### On the choice of biaxial strain in the (001) plane for a specified density in W2MoSi6 (C222)

We determine the biaxial strain in the (001) plane for which the density of W2MoSi6 (C222) comes to 8.42 g/cm³, within 0.02 g/cm³, by a sequence of calculations with PBEsol in VASP. At settings other than 0, +1, +2 and +3 %, no runs could be done.

The first run, at 0 %, gives 8.77 g/cm³.

It is known that stretching a crystal usually lowers its density. With the current value too high, the search therefore moves to +1 %, where the result is 8.65 g/cm³.

Drawing a straight line through the two most recent results gives an estimate of about +2.9 %. At the nearest available setting, +3 %, the value is 8.42 g/cm³.

This result is close enough to the target of 8.42 g/cm³, so the search stops here, after three runs in total.